### Choice of pressure for a required band gap in HgSiO3 (C2/m)

This memo tracks a search on HgSiO3 (C2/m). The pressure is varied until the band gap is 0.49 eV within 0.01 eV. All runs use PBEsol in VASP 6.6.1. Structures were not relaxed in these runs. They had been relaxed earlier with PBE. The run grid is fixed at 0, 2, 4 and 6 GPa. Points between these settings cannot be run.

Start at 4 GPa. Result: 0.45 eV. Too low. The direction is not yet known. A probe at 0 GPa gives 0.37 eV. The last two points, joined by a straight line, hit the target near 6.0 GPa. Next run: 6 GPa. Result: 0.49 eV. The result is close enough to 0.49 eV. The search ends here, after three runs.